We looked for a crystal among 8 crystals that contain cobalt whose density of states at the Fermi level is 1.475 states/eV per atom, within 0.030 states/eV per atom, calculating one candidate at a time using LDA in FLEUR MaX-R8.1. Structures were relaxed with PBE first, and the properties were then calculated on those fixed structures with a different method. The candidates are listed below together with their mean atomic mass, which was already available.

```
candidate,structure,mean atomic mass (u)
FeCoNi,I4mm,57.82
CoNiRu,I4mm,72.90
Fe5Co3Ni2,Cmmm,57.34
CoSi2,fluorite,38.37
CaCoO2,P4/mmm,32.75
Co3Ni2Pd5,Cmmm,82.63
CoNiMo,I4mm,71.19
GaInCo2Cu2,P-6m2,71.58
```

Among crystals that contain cobalt, a higher mean atomic mass has mostly gone with a higher density of states at the Fermi level in earlier results, and the search uses this.

The search begins with GaInCo2Cu2, which gives 0.737 states/eV per atom. Since the value is too low, the next candidate should have a higher mean atomic mass. That is Co3Ni2Pd5, at 82.63 u, and it yields 1.448 states/eV per atom. So this is the crystal we were after, and no further candidates need checking.